# The maximum zone-centre phonon frequency without LO shift across crystals of space group R3m and how to locate a target value

Which of these 11 crystals of space group R3m has a maximum zone-centre phonon frequency without LO shift of 709.63 cm⁻¹, within 20.00 cm⁻¹? We calculate the maximum zone-centre phonon frequency without LO shift with PET-MAD-S 1.6 in UPET, one candidate at a time.

For each candidate, the bulk modulus is known from previous calculations. We list these values first.

| candidate | bulk modulus (GPa) |
|---|---|
| InAuSb2 | 52 |
| Al4InAs3P2 | 69 |
| Zn4CdTe2S3 | 58 |
| Al2TeC | 74 |
| MgPbAsP | 47 |
| CuGeAsS | 69 |
| VWCN | 274 |
| Si3Ge5Pb2 | 59 |
| HfZnP2 | 70 |
| GaB4As2N3 | 188 |
| AlInSbAs | 52 |

Among crystals of space group R3m, a higher bulk modulus has mostly gone with a higher maximum zone-centre phonon frequency without LO shift in earlier results. This tells us where to look first.

We begin with HfZnP2, which gives 365.23 cm⁻¹. Since we are below the target, we move to a higher bulk modulus. The candidate is GaB4As2N3 (188 GPa), and it gives 1127.64 cm⁻¹. Too high. We therefore choose Al2TeC, with a lower bulk modulus of 74 GPa, and obtain 708.82 cm⁻¹. This crystal is the one we were looking for, since its result lies within the tolerance of the target.